Selecting from point defects in crystals that contain aluminium by substitution energy

The task is to find, among 10 point defects in crystals that contain aluminium, a crystal whose substitution energy is -1.40 eV to within 0.20 eV. Candidates are computed one by one with PBEsol in the unnamed plane-wave code. The change in volume per atom of each candidate is known from earlier calculations and is listed below.

| candidate | crystal structure | defect | change in volume (%) |
|---|---|---|---|
| Sc2AlGaO6 | R3 | Si-doped, cell of 40 atoms | -1.0 |
| Ti5Al2C3 | R-3m | Ge-doped, cell of 40 atoms | -0.6 |
| TiNbAl6 | C2/m | Ge-doped, cell of 24 atoms | -0.4 |
| AlCu | C2/m | Pd-doped, cell of 30 atoms | 0.9 |
| Al6Ge5 | R-3c | As-doped, cell of 66 atoms | 0.0 |
| AlHO2 | Pa-3 | F-doped, cell of 32 atoms | 5.7 |
| GaAlAs2 | Cm | Zn-doped, cell of 36 atoms | -0.2 |
| MgAl2Cu | Cmcm | Li-doped, cell of 48 atoms | -0.2 |
| AlIn5N6 | P3m1 | Se-doped, cell of 36 atoms | 4.1 |
| TiAl2O5 | Cmcm | Se-doped, cell of 48 atoms | 4.7 |

The choice is guided by what earlier results show for point defects in crystals that contain aluminium, namely that a larger change in volume per atom mostly comes with a higher substitution energy.

For the first candidate, Se-doped AlIn5N6, the calculation gives 0.65 eV. Too high. The next candidate, Pd-doped AlCu, has a smaller change in volume per atom (0.9 %) and gives -1.28 eV. This is the crystal we were looking for, and the search ends here.